**Searching point defects in crystals that contain hafnium for a target change in volume per atom**

We search 10 point defects in crystals that contain hafnium for one with a change in volume per atom of -2.2 %, within 0.1 %, computing candidates one by one with PBE+D3(BJ) in GPAW.

The table below lists the distance to the site's neighbours for each candidate, as known from earlier calculations.

```
candidate   crystal structure                                                              defect  mean distance to neighbours (Å)
HfTeSe                   P3m1                                          Br-doped, cell of 27 atoms                            2.800
HfTaTe2Se2                 Pm                                           S-doped, cell of 24 atoms                            2.507
HfSnS4                  P-3m1                                          As-doped, cell of 24 atoms                            2.690
HfTaW2Se8               P-6m2                                                             12.5% P                            2.647
HfTi4Se10               P-3m1                                                            3.33% Sb                            2.788
Hf2TeSe3                P-3m1                                                             16.7% N                            2.163
HfS2                CdI2 type  Sb-doped, +3% biaxial strain in the (0001) plane, cell of 27 atoms                            2.634
HfVS4                   P-3m1                                          Ta-doped, cell of 24 atoms                            2.457
HfSiTe                 P4/nmm                                          Br-doped, cell of 24 atoms                            2.848
Hf5Se4S6                 P3m1                                           Y-doped, cell of 45 atoms                            2.679
```

The choice is guided by earlier results for point defects in crystals that contain hafnium: where the distance to the site's neighbours is larger, the change in volume per atom is mostly larger as well. For Sb-doped HfS2, the first candidate, the result is -1.0 %. The value lies above the target. Next is S-doped HfTaTe2Se2, whose distance to the site's neighbours of 2.507 Å is smaller, and it gives -0.6 %. The rule of thumb fails for S-doped HfTaTe2Se2, whose result moved away from the target. Distance to the site's neighbours is not everything, so we keep going. With the result too high, we turn to Ta-doped HfVS4, which has a smaller distance to the site's neighbours (2.457 Å). Result: -2.2 %. Here the search ends, since this is the crystal that was looked for.